The mean nearest-neighbour distance of KNbF6 (P4_2/mcm) is to be brought to 2.036 Å, within 0.001 Å, by choosing the biaxial strain in the (001) plane. Calculations use PET-OMat-S in UPET. Only the settings -1, 0, +1 and +2 % are available for calculation.

At +2 %, the first run yields 2.040 Å. The last result was too high. The relevant physical fact is that stretching a crystal usually moves its atoms apart. Accordingly, 0 % was chosen next. This run gave 2.033 Å. Drawing a straight line through the last two runs gives about +0.9 %. At +1 %, the nearest available setting, the result is 2.036 Å. The deviation from 2.036 Å is within the tolerance. In total, the search took three runs.